### On the choice of share of Lu replaced by Y that gives LuZrHf2 (P-6m2) a desired lattice parameter c

We ask what share of Lu replaced by Y brings the lattice parameter c of LuZrHf2 (P-6m2) to 10.218 Å, allowing a deviation of 0.007 Å. The answer is sought through calculations with PBEsol in VASP. Runs are possible at no settings other than 0, 25, 50, 75 and 100 %, so the question can be answered only to within the spacing of this set.

The first run, at 100 %, gives 10.335 Å.

The search began at an end of the available settings, where the result proved too high. With every remaining option on the opposite side, the natural next step was 50 %, and it produced 10.258 Å.

A linear estimate from the last two results places the target at about 24 %, so the next run is made at 25 %, the closest setting available, and gives 10.222 Å.

The result falls within the tolerance of the target, and the search is complete after three runs.